Among 9 crystals that contain germanium, one with a Young's modulus of 97.60 GPa, within 6.00 GPa, is sought. Candidates are calculated one at a time with SevenNet-0 in SevenNet.

The mean nearest-neighbour distance of the candidates, taken from earlier calculations, is listed below.

| candidate | mean nearest-neighbour distance (Å) |
|---|---|
| Sc2AgGeN4 (P-6m2) | 2.0494 |
| MgZnGe2O6 (R3) | 1.9214 |
| NiGe (CsCl type) | 2.5549 |
| CdRh2Ge2Pb (Cm) | 2.6584 |
| Hf3Fe3Ge2Pb (P-62m) | 2.5687 |
| Si4Ge3Sn3 (Imm2) | 2.4894 |
| TiPtGe (half-Heusler) | 2.5945 |
| HfGeO4 (P-42_1m) | 1.9495 |
| Ge3Se4O2 (P1) | 2.0732 |

For crystals that contain germanium, earlier results link a larger mean nearest-neighbour distance to lower values of Young's modulus in most cases, which guides the choice of candidate.

1. The search starts with MgZnGe2O6: 174.37 GPa.
2. This is more than the target, which points toward a larger mean nearest-neighbour distance. Ge3Se4O2, with 2.0732 Å, gives 31.44 GPa.
3. A straight line through the last two results puts the target at a mean nearest-neighbour distance of about 2.0029 Å. Of the crystals left, Sc2AgGeN4 comes nearest (2.0494 Å), and it gives 101.36 GPa.

That meets the target of 97.60 GPa, and the search stops after three runs.